This search looks for the biaxial strain in the (010) plane giving PtMo3Te8 (Pmm2) a density of 7.67 g/cm³, with a tolerance of 0.01 g/cm³. Each run is an rVV10 calculation in the unnamed code. The set-up allows -0.75, 0, +0.75 and +1.5 % only, so any answer has to come from one of these.

At 0 % the calculation returns 7.74 g/cm³. Because stretching a crystal usually lowers its density, and the current value is too high, +1.5 % is the setting to try next. It gives 7.61 g/cm³. A straight line through the last two runs reaches the target at about +0.81 %. The nearest setting available is +0.75 %, which gives 7.67 g/cm³. Inside the tolerance, so no further runs are needed. Three runs in all.